# Finding a target band gap among crystals that contain magnesium

Among 13 crystals that contain magnesium, we seek one whose band gap is 1.99 eV, to within 0.10 eV. Runs in Elk 10.4.9 with PBE give the band gap candidate by candidate. These calculations use structures relaxed earlier with PBEsol.

The table gives the known mean atomic mass of each candidate.

```
candidate            mean atomic mass (u)
MgSe (rock salt)                       52
Mg2CdCu (Heusler)                      56
LaMg2 (cubic Laves)                    63
Mg2ZnAu3 (P-3m1)                      117
Mg2SeS (R-3m)                          40
MgCdSe2 (R-3m)                         74
MgSc (CsCl type)                       35
Sr2CaMgF8 (I4/mmm)                     33
MgS (rock salt)                        28
MgZn2O3 (P-3m1)                        34
MgSc2S4 (spinel)                       35
MgV3Cu3Pd (P4mm)                       59
MgZnO2 (R-3m)                          30
```

Earlier results for crystals that contain magnesium show a trend: as the mean atomic mass grows, the band gap mostly falls. This trend steers the choice of the next candidate.

1. The search begins with LaMg2, whose band gap is 0.00 eV.
2. Since the value is too low, we choose MgSc, whose mean atomic mass is lower at 35 u. Its result is 0.00 eV.
3. The result falls short of the target. We move to a lower mean atomic mass and pick MgS (28 u), which gives 2.82 eV.
4. A linear estimate points to a mean atomic mass of roughly 30 u. The closest remaining candidate is MgZnO2, with 30 u. It yields 2.66 eV.
5. That is too high, so the next candidate has a higher mean atomic mass: MgZn2O3, at 34 u. It gives 1.96 eV.

The value falls within the tolerance, which makes this the crystal the search looks for.